The density of Ba2Sb2O5 (P2_1/c) depends on the biaxial strain in the (001) plane. Using r2SCAN in VASP, we search for the setting that brings it to 6.061 g/cm³, within 0.020 g/cm³. Calculations can be carried out only at the following settings: -1, 0, +1 and +2 %.

A first calculation is made at 0 %. The result is 6.176 g/cm³. Because the current value is too high and stretching a crystal usually lowers its density, the setting is moved accordingly. The run at +1 % gives 6.092 g/cm³. The direction is correct, yet the step was too small. We proceed to +2 % and obtain 6.007 g/cm³. The results for the neighbouring settings +1 % and +2 % enclose the target of 6.061 g/cm³, but both miss the tolerance. Of the two, +1 % is closer, at 6.092 g/cm³. A linear fit between them suggests that the target would be met at about +1.4 %.